The mean nearest-neighbour distance of Cu2O (Pn-3m) should reach 1.8352 Å within 0.0100 Å. The share of O replaced by Se is varied to find the point. Method: PBEsol, program: the unnamed code. Calculations can be done for 0, 25, 50 and 75 % and for no other settings.

The search starts at 25 %, which gives 1.8767 Å.
The value lies above the target. A second run at 0 % should show the direction. It gives 1.8283 Å.
This is close enough. The search is complete after two runs.
By interpolation, the setting for exactly 1.8352 Å is about 3.6 %.